## A target volume per atom for GaP (zinc blende) and the share of P replaced by N that yields it

We vary the share of P replaced by N for GaP (zinc blende). The goal is a volume per atom of 15.4 Å³, within 0.4 Å³. The calculations use PBEsol in VASP 6.6.1. The calculations can be done only at 0, 25, 50, 75 and 100 %.

We start at 100 %. The result is 11.4 Å³. The first run sits at one end of the available settings. Its value is too low. Settings on one side remain to be tried. Next comes 75 %, with a result of 13.3 Å³. The last two runs give a linear estimate of about 47 %. The nearest available setting is 50 %. There we get 15.4 Å³. The result agrees with 15.4 Å³ within the tolerance. The search ends after three runs.